The task is to find, among 12 crystals of space group Pmn2_1, a crystal whose mean nearest-neighbour distance is 1.95 Å to within 0.03 Å. Candidates are computed one by one with PET-OMAD-S+D3(BJ) in UPET.

The table below gives the known mean atomic mass of each candidate.

| candidate | mean atomic mass (u) |
|---|---|
| InAlSb2 | 96.33 |
| WMoSe3S | 91.46 |
| InAlN2 | 42.45 |
| GaAlN2 | 31.18 |
| SiGe2 | 57.78 |
| AlInP2 | 50.94 |
| W2TeS3 | 98.58 |
| ScNbO4 | 33.64 |
| TaVO5 | 44.56 |
| W2SeS3 | 90.47 |
| WMoTe3S | 115.77 |
| Ag3PS4 | 60.35 |

Among crystals of space group Pmn2_1, a higher mean atomic mass has mostly gone together with a larger mean nearest-neighbour distance in earlier results, and we use this to choose.

We start with W2TeS3, whose mean nearest-neighbour distance comes out as 2.44 Å. The result lies above the target. We therefore move to AlInP2, with a lower mean atomic mass of 50.94 u, and obtain 2.38 Å. That is too high, so next we take a crystal with a lower mean atomic mass: GaAlN2, whose mean atomic mass is 31.18 u. It gives 1.89 Å. From a straight line through the last two results, the target should lie at a mean atomic mass of about 33.60 u. Among the remaining crystals, ScNbO4 is closest with 33.64 u. Its result is 1.97 Å. That matches 1.95 Å within the tolerance, so this crystal is the one sought, found after four runs.